# Setting the band gap of GaCuO2 (P6_3/mmc) by means of biaxial strain in the (0001) plane

At which biaxial strain in the (0001) plane does the band gap of GaCuO2 (P6_3/mmc) come to 1.205 eV, within 0.008 eV? The search answers this with r2SCAN+D3(BJ) calculations in the unnamed plane-wave code. Calculations are available only at 0, +1, +2 and +3 %.

Run 1 is at 0 % and gives 1.363 eV. A value that is too high came from the first run. That run used a setting at the end of the range. The remaining candidates all lie on one side. +1 % comes next. The result is 1.317 eV.

A linear estimate from the last two runs puts the target near +3.4 %. The closest setting that can be used is +3 %. The run there gives 1.210 eV. The result at +3 %, 1.210 eV, meets the target. No further run is needed.